The task is to find the biaxial strain in the (0001) plane that brings the strain normal to the plane of AlAgS2 (P3m1) to -0.86 %, within 0.20 %, using PET-MAD-S 1.6 in UPET 0.3.1. The runs available to us cover -3, -1.5, +1.5 and +3 %, and nothing in between.

First we try -1.5 %, which gives 0.95 %. So far the result is too high. We know that a crystal that is stretched in a plane usually gets thinner across it. That points us to +3 %, which comes out at -1.94 %. Put a straight line through the last two results and it crosses the target around +1.3 %. The closest setting on offer is +1.5 %, which gives -0.99 %. That is within the tolerance, so we stop.